At which strain along [0001] under uniaxial stress does BaLiBi (P-62m) have a minimum direct gap of 0.435 eV? Tolerance 0.004 eV. Runs use PBE+D3 in CP2K 2026.2. Settings are limited to -1, 0, +1 and +2 %. Other values cannot be run.

At 0 % the value is 0.469 eV. Value too high so far. Direction unknown, so tried -1 %. Got 0.432 eV. That is within the tolerance. We stop here. For exactly 0.435 eV, interpolation gives about -0.92 %.